The volume per atom of Ge (diamond) as a function of the biaxial strain in the (111) plane

Using VASP with PBE, runs at several settings were made to find the biaxial strain in the (111) plane at which the volume per atom of Ge (diamond) is 24.3 Å³, within 0.1 Å³. Only the settings -2, -1, 0, +1 and +2 % were available for the runs.

A first run was made at 0 % and gave 23.9 Å³. It is known that stretching a crystal usually gives it more volume. As the current value was too low, this pointed towards +1 %, and that run returned 24.2 Å³. This is close enough to the target of 24.3 Å³, so the search ended after two runs.